**Picking out one of the point defects in crystals that contain indium by its maximum gap near the Fermi level**

Here we search 15 point defects in crystals that contain indium for one whose maximum gap near the Fermi level comes to 0.30 eV within 0.05 eV. Calculations with r2SCAN in VASP are run for one candidate at a time. For each candidate, the distance to the site's neighbours is known from previous calculations. These values are collected here.

| candidate | crystal structure | defect | mean distance to neighbours (Å) |
|---|---|---|---|
| In2AsP | R3m | Sn-doped, cell of 28 atoms | 2.618 |
| Al3Ga2In3N8 | P3m1 | Cd-doped, cell of 48 atoms | 2.222 |
| Al3InSb3As | R3m | 8.33% Se | 2.698 |
| In2O3 | R-3c | Ge-doped, cell of 30 atoms | 1.974 |
| YScInN3 | P3m1 | Pb-doped, cell of 24 atoms | 2.445 |
| Sc3AlInN5 | Cm | Hf-doped, cell of 30 atoms | 2.211 |
| YSc3InN5 | R3m | O-doped, cell of 30 atoms | 2.339 |
| AlInAs2 | Cm | Ti-doped, cell of 24 atoms | 2.509 |
| AlIn3N4 | Pm | O-doped, cell of 32 atoms | 2.139 |
| Sc2InN3 | Immm | 10% Zr | 2.250 |
| ZnIn4CdO8 | F-43m | Sn-doped, cell of 28 atoms | 2.113 |
| In3AgP2Te2 | P-4m2 | 25% Ge | 2.602 |
| Al3InN4 | Pm | 25% C | 2.046 |
| AlInSbP | R3m | Sn-doped, cell of 28 atoms | 2.661 |
| AlGa3In2N6 | Cm | Sn-doped, cell of 24 atoms | 2.099 |

Earlier results for point defects in crystals that contain indium show that those with a larger distance to the site's neighbours mostly have a smaller maximum gap near the Fermi level. We used this to guide our choice of candidates. The first candidate is Ge-doped In2O3, and its maximum gap near the Fermi level comes out as 1.39 eV. That lies above the target, so we move to In3AgP2Te2 with 25% Ge, which has a larger distance to the site's neighbours of 2.602 Å. The calculation gives 0.40 eV. If the result changes linearly with the distance to the site's neighbours through the last two points, the target lies at about 2.665 Å. We therefore take Sn-doped AlInSbP, whose distance to the site's neighbours of 2.661 Å is the closest left, and get 0.30 eV. That matches the target of 0.30 eV, and so this crystal is the one sought. The search took three runs in total.